This search targets a volume per atom of 13.477 Å³ (within 0.050 Å³) for CaF2 (fluorite), varying the biaxial strain in the (001) plane. All runs use PBEsol in Quantum ESPRESSO. Runs can be performed at -2.4, -1.2, 0, +1.2 and +2.4 %, but not at any intermediate setting.

The first calculation, at 0 %, yields 13.256 Å³. Given that stretching a crystal usually gives it more volume, we step from a result that is too low to +1.2 %. There we find 13.488 Å³. This lies within the tolerance, which completes the search. An interpolation between runs places exactly 13.477 Å³ near +1.14 %.